On the thickness of a film with (010) faces required for a chosen ionisation energy in SbPO4 (P2_1/m)

This search looks for the thickness of a film with (010) faces at which the ionisation energy of SbPO4 (P2_1/m) equals 7.010 eV, with a tolerance of 0.008 eV. The calculations are done with r2SCAN in the unnamed plane-wave code. All structures had been relaxed with PBEsol before these calculations. Runs can be performed at 7.3, 10.9, 14.6 and 18.2 Å and at no other settings.

At 14.6 Å, the starting point, the result is 7.060 eV. Since the value is too high and one run cannot indicate the direction, 7.3 Å is tried next and gives 7.175 eV. As the previous step went in the wrong direction, the next run is made on the other side, at 18.2 Å. It gives 7.012 eV. The target was 7.010 eV. This result is within the tolerance, so no further run is needed.

The following table summarises each run in turn, from first to last.

| thickness (Å) | ionisation energy (eV) |
|---|---|
| 14.6 | 7.060 |
| 7.3 | 7.175 |
| 18.2 | 7.012 |